**A wanted elastic constant C11 among crystals that contain boron**

Which of 11 crystals that contain boron has an elastic constant C11 of 110.42 GPa, within 10.00 GPa? Candidates are calculated one by one with PET-OMAD-S in UPET. Earlier calculations give the formation energy of each candidate:

```
candidate        formation energy (eV/atom)
MoB (I4_1/amd)                      -0.5574
Si2B13 (R-3m)                        0.2571
AuBS2 (I-42d)                       -0.1412
In2B3N5 (R3m)                       -0.0999
BP (wurtzite)                       -0.4279
TaWB2 (R-3m)                        -0.4319
ScB2 (P6/mmm)                       -0.8949
InBSbAs (R3m)                        0.2175
Si2BP (I-42d)                       -0.1919
In2BP3 (P3m1)                        0.1054
V2B (CdI2 type)                     -0.2132
```

For crystals that contain boron, a higher formation energy has mostly come with a lower elastic constant C11 in earlier results, and the choice uses this.

To begin, Si2BP was calculated. It gives 203.41 GPa. Too high. A crystal with a higher formation energy comes next: In2BP3, at 0.1054 eV/atom. It gives 102.57 GPa. This is the crystal that was looked for.